The question was at which number of layers the electron affinity of ZrSe2 (CdI2 type) came to 5.14 eV, within 0.01 eV. This was answered by PBE+D3(BJ) calculations in GPAW. Only the settings 1, 2, 3 and 4 layers were available for runs.

Run 1 was made at 3 layers and gave 5.27 eV. Since the value was too high and one run gave no direction, the next run was placed at 2 layers. Result: 5.23 eV. Right direction, too short a step. Continued to 1 layer: 5.14 eV. With 5.14 eV at 1 layer, the target was met. Search complete after three runs.